This search looks for the pressure at which the lattice parameter a of ZrSnSe4 (P-4m2) hits 4.547 Å to within 0.003 Å, using PET-OMAD-S as implemented in UPET 0.3.1. Calculations can be done at 0, 1, 2, 3 and 4 GPa, and at no other setting.

Our first setting is 0 GPa. It gives 4.563 Å. The current result is too high. It helps to recall that pressure usually shortens the lattice parameters. Following that, we moved to 1 GPa, with a result of 4.547 Å. That is within the tolerance, so the search ends here.